For PdPtIr2Si4 (Pm), the question is which biaxial strain in the (001) plane brings the mean nearest-neighbour distance to 2.4111 Å within 0.0005 Å. Calculations with r2SCAN in VASP 6.6.1 were used to find out. Because the available runs cover just -1.6, -0.8, 0, +0.8 and +1.6 %, the question can only be answered to the resolution of these settings.

Starting at −1.6 % gives a value of 2.4029 Å. It is known that stretching a crystal usually moves its atoms apart. As the result up to this point was too low, this pointed towards 0 %, which gave 2.4087 Å. A straight line through the last two runs reaches the target at about +0.66 %. The nearest available setting is +0.8 %, which gives 2.4108 Å. Since this is within the tolerance, the search stopped at this point, having taken three runs.

The runs are set out below in the order they were done.

\begin{tabular}{lr}
\hline
strain (\%) & mean nearest-neighbour distance (Å) \\
\hline
-1.6 & 2.4029 \\
0 & 2.4087 \\
0.8 & 2.4108 \\
\hline
\end{tabular}